Among 11 crystals of space group I4mm, I searched for one whose density is 6.864 g/cm³ to within 0.200 g/cm³. Each candidate was calculated separately with PBE in VASP 6.6.1. The table below lists the mean atomic mass of each candidate, which was already known.

| candidate | mean atomic mass (u) |
|---|---|
| TaBi2O5 | 84.9 |
| PbS | 119.6 |
| La2NbO5 | 56.3 |
| PC | 21.5 |
| GeAs | 73.8 |
| Mg3ZnC | 30.1 |
| LiBr | 43.4 |
| Sn3PbO4 | 78.4 |
| TaAl4 | 57.8 |
| LiGeN | 31.2 |
| SnBi2O5 | 77.1 |

To choose among the candidates, I rely on earlier results for crystals of space group I4mm, which show that those with a higher mean atomic mass mostly have a higher density.

I started with SnBi2O5 and obtained 6.601 g/cm³. Since the value falls short of the target, I took Sn3PbO4, whose mean atomic mass is higher at 78.4 u. The result was 6.620 g/cm³. The result is below the target. Next came TaBi2O5, with a higher mean atomic mass of 84.9 u, which gave 8.829 g/cm³. After three runs, I am ending the search without a match. Based on the results so far and the rule guiding the search, the crystal I am looking for should have a mean atomic mass between 78.4 u and 84.9 u, but none of the untried candidates falls in that range. The closest result was that of Sn3PbO4, with 6.620 g/cm³.